The task is to find the biaxial strain in the (001) plane at which the in-plane stress of Cs2GeSnBr3Cl3 (Pmmm) reaches -1.0 GPa, within 0.2 GPa. This is determined by calculations with PET-OMAD-S+D3(BJ) in UPET. Only the settings -3, -1.5, +1.5 and +3 % can be run.

A first calculation at +1.5 % yields 0.9 GPa. Given that the present value is too high and that more stretching needs more tensile stress, the appropriate next setting is -3 %. It gives -2.5 GPa. A linear estimate from the last two points puts the target near -1.0 %. The run at -1.5 %, the closest available setting, gives -1.1 GPa. This meets the target of -1.0 GPa within the tolerance, and the search stops here.